This example searches 14 crystals that contain silicon for an elastic constant C12 of 189 GPa, within 7 GPa. Using UPET with PET-OMAD-S, we calculate the candidates one by one.

For each candidate, the formation energy is known from earlier calculations:

```
candidate	structure	formation energy (eV/atom)
La2Sc2SiSn	I4mm	-0.62
Ga4SiSn3	I-42m	0.08
Al7Si	P4/mmm	0.04
LaSiGe	P6_3/mmc	-0.64
Ti3Si5C8	P-4	-0.08
Si2Ge3Sn2C	R3m	0.26
SiPb2C	P-4m2	1.10
OsSi	P2_13	-0.40
Si5Ge4Sn	R3m	0.05
Pt6SiGe2	P-6	-0.47
Si7Sn5	P3m1	0.17
Si5Ge	P3m1	0.01
Hf5SiN8	R-3m	-1.53
SiC	rock salt	0.39
```

Earlier results for crystals that contain silicon show that those with a higher formation energy mostly have a lower elastic constant C12, and this guides the choice of candidates. The first candidate is SiC, with an elastic constant C12 of 122 GPa. Below the target: a lower formation energy is needed, and Si2Ge3Sn2C, at 0.26 eV/atom, gives 48 GPa. Si2Ge3Sn2C does not behave as the rule of thumb predicts, since its result moved away from the target. So other factors besides the formation energy play a part, and the search continues. As the value falls short of the target, a crystal with a lower formation energy is chosen next. This is Ga4SiSn3, at 0.08 eV/atom, and the result is 47 GPa. Here the result for Ga4SiSn3 went the wrong way, against what the rule of thumb suggests. The formation energy is therefore not all that counts. We continue with the search. As the value falls short of the target, a crystal with a lower formation energy is chosen next. This is Ti3Si5C8, at -0.08 eV/atom, and the result is 144 GPa. Below the target: a lower formation energy is needed, and OsSi, at -0.40 eV/atom, gives 186 GPa. This matches the target within the tolerance, so this crystal is the one we were looking for.